# Picking one of the crystals that contain cadmium by its effective electron mass

I was looking for one among 15 crystals that contain cadmium with an effective electron mass of 0.372 mₑ, to within 0.010 mₑ. Each candidate was calculated in turn in VASP using PBEsol. The band gap of each candidate was already known from earlier calculations:

| candidate | band gap (eV) |
|---|---|
| CdBiS2I (C2/m) | 1.50 |
| MnCdS2 (R3m) | 0.34 |
| Zn3CdTe4 (P3m1) | 0.89 |
| Cd7Se2S5 (I-4m2) | 0.78 |
| RbCdI3 (P6_3mc) | 1.77 |
| Mg2Zn2CdTe5 (I-4m2) | 1.33 |
| ZnAl2Ga2CdO8 (Imm2) | 2.51 |
| ZnCd5Se4S2 (P3m1) | 0.58 |
| Cd2PbSe3 (I-4m2) | 0.90 |
| ZnCd5SeS5 (Cm) | 0.99 |
| Cd4SiSnO8 (C2/m) | 0.31 |
| MgCd3S4 (P-4m2) | 1.45 |
| Mg2Zn2CdO5 (R3m) | 0.59 |
| CdTiO3 (I4/mcm) | 1.75 |
| Ca3MgCdO5 (Imm2) | 2.32 |

In earlier results for crystals that contain cadmium, the effective electron mass was mostly larger when the band gap was larger, which I used to pick the next candidate.

My first pick was Zn3CdTe4, with a result of 0.078 mₑ. Since the value was too low, I went for Ca3MgCdO5, with a larger band gap of 2.32 eV. It came out at 0.369 mₑ. That was within the tolerance of the target, so this crystal was the one I was looking for.